## Which share of Si replaced by Sn gives Si3Ge7 (Imm2) the lattice parameter a we want?

The task is to find the share of Si replaced by Sn at which Si3Ge7 (Imm2) has a lattice parameter a of 4.286 Å, within 0.010 Å, using PET-OMat-S calculations in UPET 0.3.1. Runs are possible at 0, 33.3, 66.7 and 100 %, and at no other settings.

To begin with, a calculation at 33.3 % yields 4.092 Å. This lies below the target. A second run at 0 % is needed to find the direction, and it gives 4.007 Å. The last step went the wrong way, so the next run is on the other side, at 100 %. It gives 4.279 Å. Close enough: the search is complete.